### Search over biaxial strain in the (001) plane for a set volume per atom of La3Pt3Bi4 (I-43d)

Goal for La3Pt3Bi4 (I-43d): find the biaxial strain in the (001) plane that gives a volume per atom of 27.1 Å³, to within 0.1 Å³. Runs are done in CP2K at the PBEsol level. We can set up runs at -1, 0, +1 and +2 % and at no other setting.

Beginning with 0 %, the value comes out at 26.6 Å³. So far the value is too low. Known from physics: stretching a crystal usually gives it more volume. Next run uses +1 % and gives 26.9 Å³. Straight-line estimate: +1.7 %. The run at +2 %, nearest to it, yields 27.1 Å³. This meets the target of 27.1 Å³. Search ends.